Calculations with PBEsol in VASP are used to find out at which pressure the volume per atom of GeSn5C4 (R3m) equals 15.49 Å³, within 0.10 Å³. Only the following settings are available for runs: 0, 5, 10, 15 and 20 GPa.

At 0 GPa, the starting point, the result is 18.11 Å³. At this stage the value is too high. Physics helps with the next step: pressure lowers the volume per atom. We therefore choose 5 GPa, which gives 17.13 Å³. A straight line through the last two runs reaches the target at about 13.4 GPa. The nearest available setting is 15 GPa, which gives 16.01 Å³. From a straight line through the last two points we estimate 19.6 GPa. The closest setting available is 20 GPa, giving 15.56 Å³. We have reached the target of 15.49 Å³ within the tolerance, which ends the search.